### Finding a crystal with a given bulk modulus among crystals of space group P3m1

The aim of this search is to find which of 10 crystals of space group P3m1 has a bulk modulus of 185.4 GPa, within 10.0 GPa. The bulk modulus is calculated with SevenNet-l3i5 in SevenNet for one candidate at a time. The following table collects the mean nearest-neighbour distance of every candidate, taken from earlier calculations.

| candidate | mean nearest-neighbour distance (Å) |
|---|---|
| Al2GaInP4 | 2.4085 |
| Zn5CuO6 | 1.9925 |
| Mg6TeS5 | 2.4903 |
| Cr2WMoN4 | 2.0861 |
| AlGa2P3 | 2.3745 |
| VMoN2 | 2.1057 |
| AlGa2As3 | 2.4859 |
| AlGaInN3 | 1.9617 |
| Al2GaB3N6 | 1.6730 |
| AlGa2Sb3 | 2.6799 |

Among crystals of space group P3m1, earlier results show that those with a larger mean nearest-neighbour distance mostly have a lower bulk modulus. This trend guided the choice of candidates.

The search begins with AlGa2As3, for which the calculation gives 61.4 GPa. Since the result lies below the target, the next candidate should have a smaller mean nearest-neighbour distance. This is Cr2WMoN4, with 2.0861 Å, and its calculation gives 327.5 GPa. A linear estimate from the two most recent results places the target near a mean nearest-neighbour distance of 2.2996 Å. Among the crystals left, AlGa2P3, with 2.3745 Å, is closest and yields 77.6 GPa. As this is below the target, the next candidate is VMoN2, whose mean nearest-neighbour distance of 2.1057 Å is smaller. Its calculation yields 304.6 GPa. At this point the search comes to an end without a match. Taken together, the results so far and the rule that guided the search place the wanted crystal at a mean nearest-neighbour distance between 2.1057 Å and 2.3745 Å, yet none of the candidates not yet tried falls in that interval. The closest result was that of AlGa2P3, at 77.6 GPa.